Which of 10 crystals of space group Imm2 has a band gap of 3.146 eV, within 0.070 eV? We calculate the band gap with MS2 in GPAW, one candidate after another. For the structures, we rely on a prior relaxation with r2SCAN. For all candidates, the mean atomic mass is known in advance, as the following table shows.

| candidate | mean atomic mass (u) |
|---|---|
| ZrSi2GeO8 | 29 |
| W4Si7Ge | 84 |
| Al2GaAs3 | 58 |
| Ga2InSbAs2 | 88 |
| AlGaInP3 | 51 |
| Ta2W2Si7Ge | 83 |
| Ga2InSbP2 | 73 |
| Ge9Pb | 86 |
| AlGa2As3 | 65 |
| Ta4Si7Ge | 83 |

For crystals of space group Imm2, earlier results link a higher mean atomic mass to a mostly smaller band gap, and the search relies on this link. The first candidate is Ge9Pb, and its band gap comes out as 0.000 eV. Since the result is too low, the next candidate has a lower mean atomic mass. We choose ZrSi2GeO8 (29 u) and obtain 3.149 eV. The value lies within the tolerance, so this is the crystal in question and no further candidates need checking.